The aim is to find the biaxial strain in the (001) plane at which Si3Ge4Sn (P-43m) has a maximum zone-centre phonon frequency without LO shift of 386 cm⁻¹, within 1 cm⁻¹. The runs were made with PBE in CP2K. Calculations can be run only at the settings -2, -1, 0, +1 and +2 %, so the answer has to be taken from among these values.

A first run is made at 0 %. It gives 376 cm⁻¹. The value is too low, but one run alone does not show the direction. A run at +1 % follows and gives 371 cm⁻¹.

A straight line through the last two runs reaches the target at about -2.0 %. The nearest available setting is -2 %, which gives 386 cm⁻¹. This is close enough to the target to fall within the tolerance, and the search finishes with three runs.